Using PET-OMat-S in UPET, the Young's modulus of 12 crystals that contain antimony is calculated one at a time until one comes to 75.39 GPa, within 6.00 GPa.

The table below lists the mean nearest-neighbour distance for each candidate, taken from earlier calculations.

```
candidate,structure,mean nearest-neighbour distance (Å)
AlIn3SbN3,Pm,2.058
Na3SbSe4,I-43m,2.741
AlGa2InSb4,P3m1,2.721
K3Bi2SbO9,P4/mmm,2.250
Na2Al2SiSb,P4mm,2.825
Al3Sb2As,Imm2,2.560
Mn3Au2PtSb3,P3m1,2.730
Mg6SbAs3,R-3m,2.695
Mn6AlBSb,P-6,2.303
TaFeSb,half-Heusler,2.578
NiAgSb2,P-3m1,2.679
V3Al3BiSb2,C2,2.753
```

In earlier results for crystals that contain antimony, the ones with a larger mean nearest-neighbour distance were mostly the ones whose Young's modulus was lower, and that guided the order of the search.

1. First came Na2Al2SiSb. Its Young's modulus came out at 35.74 GPa.
2. Too low, so the search moved to a smaller mean nearest-neighbour distance. The next candidate, NiAgSb2 with 2.679 Å, gave 76.49 GPa.

That matches the target of 75.39 GPa within the tolerance, so this is the crystal I was looking for. It took two runs to find it.